The search here runs through 9 films with (100) faces, looking for an ionisation energy of 5.252 eV within 0.040 eV. Each candidate is calculated in turn with PBEsol, using SIESTA 5.4.2. Structural relaxation was done beforehand, with r2SCAN. Previous calculations supply the band gap for all of the candidates, collected here.

```
candidate      crystal structure    film  band gap (eV)
Cu2GeSe3(100)               Imm2   4.0 Å           0.81
Sc2GeTe4(100)              I-4m2   5.8 Å           0.75
ZrSeO(100)                P4/nmm   9.1 Å           1.09
Cu2GeS3(100)                Imm2   5.6 Å           0.16
Mg5ZnO6(100)                C2/m  12.7 Å           3.46
AlGa2N3(100)              Cmc2_1  14.2 Å           2.41
LaBC(100)                   I4mm   8.0 Å           0.58
Ca3H2I4(100)              I4/mmm  17.9 Å           2.64
Al5As3P2(100)              I-4m2   4.0 Å           2.05
```

Guided by earlier results for films with (100) faces, the search relies on the finding that those with a larger band gap mostly show a higher ionisation energy. A calculation for Ca3H2I4(100) opens the search and yields 5.958 eV. Since the value is above the target, Al5As3P2(100) follows, its band gap of 2.05 eV being smaller. It returns 5.556 eV. Too high, then. Next is ZrSeO(100), whose band gap of 1.09 eV is smaller, and it yields 5.240 eV. This is the crystal the search was looking for, found after three runs.